### Finding the biaxial strain in the (0001) plane at which TaNbV3Mn (R3m) reaches a given volume per atom

The question was which biaxial strain in the (0001) plane gave TaNbV3Mn (R3m) a volume per atom of 14.823 Å³, within 0.030 Å³. It was answered with calculations using PBE in VASP. Runs were possible only at the following settings: -2, -1, 0, +1 and +2 %.

At 0 %, the first run gave 14.678 Å³.

The run left the value too low. As stretching a crystal usually gives it more volume, the setting was moved to +2 %, and the result was 14.961 Å³.

A linear estimate from the last two runs put the target at about +1.0 %, so the next run was made at the nearest available setting, +1 %. It gave 14.821 Å³.

The tolerance was met at this point, and the search ended.